## Selecting among crystals of space group P-3m1 that contain sulfur by elastic constant C12

We seek, among 10 crystals of space group P-3m1 that contain sulfur, a crystal whose elastic constant C12 is 68.2 GPa, to within 2.0 GPa. Candidates are calculated one after another with SevenNet-0 in SevenNet. Earlier calculations give the formation energy of every candidate. These values are collected in the following table.

\begin{tabular}{lr}
\hline
candidate & formation energy (eV/atom) \\
\hline
Mg3SO2 & -2.08 \\
Sr2ZrTiS6 & -1.60 \\
Sr2ZrGeS6 & -1.31 \\
ScGaAu2S4 & -0.83 \\
Ba2TiNbS6 & -1.58 \\
Zn6SeSO4 & -0.94 \\
Sr2ZrVS6 & -1.46 \\
Ce2TeS2 & -1.85 \\
Pb3SeS2 & -0.55 \\
Ca6SeSO4 & -2.53 \\
\hline
\end{tabular}

Among crystals of space group P-3m1 that contain sulfur, a higher formation energy has in earlier results mostly gone together with a lower elastic constant C12. The search draws on this tendency.

We begin with Sr2ZrVS6, which gives 35.6 GPa.

The next candidate, Mg3SO2, has a lower formation energy of -2.08 eV/atom, since the last result was too low. It gives 84.6 GPa.

The last two results define a straight line. It reaches the target at a formation energy of roughly -1.87 eV/atom, so Ce2TeS2, at -1.85 eV/atom, is next. Its value is 48.0 GPa.

After three runs, the search has not found the wanted crystal. The results and the guiding rule place its formation energy between -2.08 eV/atom and -1.85 eV/atom, with 68.2 GPa as the aim. No untried candidate falls in this interval. The nearest value came from Mg3SO2, with 84.6 GPa.